Using PET-OMAD-S in UPET, we calculate the density of 9 crystals that contain gold one at a time until one reaches 6.1 g/cm³, within 0.2 g/cm³. The following list gives the known mean atomic mass for all candidates.

| candidate | structure | mean atomic mass (u) |
|---|---|---|
| Al3GaAu2 | Pmmm | 90.8 |
| Li2InAu | F-43m | 81.4 |
| BeAu | P2_13 | 103.0 |
| In2Ag3Au2Pd3 | Pm | 126.6 |
| AlGaAu2S4 | I-4 | 77.4 |
| TiInAu | half-Heusler | 119.9 |
| BaCaAu2Si2 | Pmm2 | 104.6 |
| InCoAuBi | Pmn2_1 | 144.9 |
| InCuAu2Sn | P3m1 | 138.2 |

Within crystals that contain gold, those with a higher mean atomic mass have in earlier results mostly shown a higher density, so the mean atomic mass serves as a guide when choosing among the candidates.

1. Beginning with InCoAuBi, we find a density of 12.1 g/cm³.
2. The result is too high, so we pick Al3GaAu2, which has a lower mean atomic mass of 90.8 u. Its calculation gives 8.1 g/cm³.
3. That is too high, so the next candidate should have a lower mean atomic mass: AlGaAu2S4, with 77.4 u, which gives 6.2 g/cm³.

The search is thus finished after three runs, since this crystal is the one we set out to find.